Screening crystals of space group P2_1 by formation energy

Here we search 14 crystals of space group P2_1 for a formation energy of -0.5064 eV/atom, to within 0.1000 eV/atom. Each candidate is calculated in turn with PBEsol, using Quantum ESPRESSO.

The table below gives the known mean atomic mass of each candidate.

| candidate | mean atomic mass (u) |
|---|---|
| CoPdSiGe | 66.52 |
| Cu4SeSO2 | 49.65 |
| RhIrSb2Se2 | 116.10 |
| HfNbO4 | 55.90 |
| Zn2SiGeN4 | 35.94 |
| WMoSe6 | 94.20 |
| CoNiSiGe | 54.59 |
| CaLiSiHO4 | 17.51 |
| WMoO6 | 46.97 |
| YNbO4 | 40.97 |
| Pt2BiP3 | 115.34 |
| ZrMoO4 | 41.86 |
| WMoS6 | 59.02 |
| Cd2SiGeN4 | 47.70 |

For crystals of space group P2_1, earlier data suggest the mean atomic mass and the formation energy mostly rise together: a higher mean atomic mass usually means a higher formation energy. This steers the search.

Candidate one is HfNbO4, and it gives -3.0432 eV/atom.

Below target. Next is RhIrSb2Se2, chosen for its higher mean atomic mass (116.10 u), and it gives -0.5317 eV/atom.

That matches -0.5064 eV/atom closely enough, so this crystal is the one.